## Share of Au replaced by Pd as a control parameter for the formation energy of CuAuSn2 (R3)

This section determines which share of Au replaced by Pd brings the formation energy of CuAuSn2 (R3) to -0.221 eV/atom within 0.010 eV/atom, using r2SCAN in VASP. Calculations are available only at 0, 33.3, 66.7 and 100 %.

At 66.7 %, the starting point, the value is -0.194 eV/atom. Since the result is too high and its dependence on the setting is not yet known, a second run follows at 33.3 %. It yields -0.133 eV/atom. This moved away from the target. The search therefore turns to the other side, at 100 %, which gives -0.242 eV/atom. No available setting meets the tolerance. The results for 66.7 % and 100 %, which are neighbours, bracket the target of -0.221 eV/atom without reaching it. Of the two, 100 % comes closest at -0.242 eV/atom. Linear interpolation places the target at about 85 %.